Our target is a band gap of 1.08 eV for WMoSe4 (single layer), with a tolerance of 0.01 eV. The setting we vary is the biaxial strain in its plane, and each run uses PBE+SOC in GPAW. Before these calculations, the structures had been relaxed with r2SCAN. In this workflow the setting can take the values 0, +1, +2 and +3 % and nothing in between.

Our first setting is 0 %. The result is 1.26 eV. With the first result too high and the first setting already at the edge of the range, there is only one direction left to search. Running +1 % next gives 1.17 eV. A linear estimate based on the last two runs points to about +2.0 %. At +2 %, the closest setting available, we obtain 1.08 eV. The result is within the tolerance, which ends the search.